Which of 9 crystals that contain tellurium has a band gap of 1.451 eV, to within 0.060 eV? Calculations with LDA in GPAW 26.7.0, one candidate at a time, answer this. Structures were not relaxed in these runs but taken from a prior relaxation with PBEsol. We already have the mean atomic mass for all the candidates. It is given in the table below.

```json
[
  {"candidate": "KLiCdTe2", "structure": "I-4m2", "mean atomic mass (u)": 82.73},
  {"candidate": "RbGa2TlTe2Se2", "structure": "F222", "mean atomic mass (u)": 105.30},
  {"candidate": "Li8Te3O", "structure": "Pm-3m", "mean atomic mass (u)": 37.86},
  {"candidate": "Zn2Cd3Hg5Te10", "structure": "P1", "mean atomic mass (u)": 137.35},
  {"candidate": "Fe2Te3", "structure": "P-31c", "mean atomic mass (u)": 98.90},
  {"candidate": "AlAgTeSe", "structure": "I2_12_12_1", "mean atomic mass (u)": 85.36},
  {"candidate": "ZnHg4Te5", "structure": "P1", "mean atomic mass (u)": 150.57},
  {"candidate": "Li8TeO3", "structure": "Pm-3m", "mean atomic mass (u)": 19.26},
  {"candidate": "Pb3Te2S", "structure": "I4/mmm", "mean atomic mass (u)": 151.48}
]
```

Previous results for crystals that contain tellurium point to a trend: a higher mean atomic mass mostly comes with a smaller band gap. The search follows this trend.

A first calculation, for AlAgTeSe, yields a band gap of 0.855 eV. Too low, then, so we look for a lower mean atomic mass and pick Li8TeO3 (19.26 u). The result is 1.653 eV. From a straight line through the last two results, the mean atomic mass we want is about 35.99 u. The nearest remaining candidate is Li8Te3O (37.86 u), giving 1.417 eV. This crystal is the one sought, which ends the search after three runs.